Finding the biaxial strain in the (100) plane that gives SnS2 (I-42d) the wanted minimum direct gap

The minimum direct gap of SnS2 (I-42d) should come to 2.417 eV, within 0.009 eV. I searched for the biaxial strain in the (100) plane that does this, using HSE06@PBE in GPAW 26.7.0. I didn't relax the structures with the method used here. They had been relaxed with LDA beforehand. Keep in mind that the settings are limited to -4.5, -3, -1.5 and 0 %.

The starting point was 0 %, which gave 2.597 eV.

The first run used a setting at one end of the range, and its value was too high. So only settings on one side are left. Next I tried −1.5 %. It gives 2.579 eV.

The last step moved toward the target without reaching it. A run further along, at −3 %, gave 2.524 eV.

The value moved the right way but didn't get there. So I pushed on to −4.5 %, which gave 2.423 eV.

So −4.5 % does it, with 2.423 eV. In total I needed four runs.